For GeBiSbTe4 (single layer), I look for the biaxial strain in its plane at which the maximum zone-centre phonon frequency without LO shift comes to 176.88 cm⁻¹, within 1.00 cm⁻¹, using PBE in the unnamed code. I can run the calculations at -2, -1, 0, +1 and +2 % and at no other settings.

I start at +2 % and get 166.99 cm⁻¹. A value below the target came from the very first run, which used an extreme setting. Only the settings on the opposite side are left, and 0 % is tried next, giving 177.09 cm⁻¹. This meets the target 176.88 cm⁻¹ within the tolerance, so no further runs are needed. By interpolation between the runs, the value would be exactly 176.88 cm⁻¹ at about +0.04 %.